The task in this exercise is to find the strain along [001] under uniaxial stress that brings the maximum zone-centre phonon frequency without LO shift of WO3 (ReO3 type) to 713.9 cm⁻¹, to within 10.0 cm⁻¹, using PBEsol as implemented in Quantum ESPRESSO 7.5. Calculations are available only at the following settings: -4.5, -3, -1.5 and 0 %.

The first run, at -4.5 %, gives 804.1 cm⁻¹.

Here the first result is too high, and it came from an extreme setting. That leaves settings on one side only. Taking -3 % next, we obtain 719.9 cm⁻¹. That value lies close enough to the target of 713.9 cm⁻¹, and the search stops after two runs.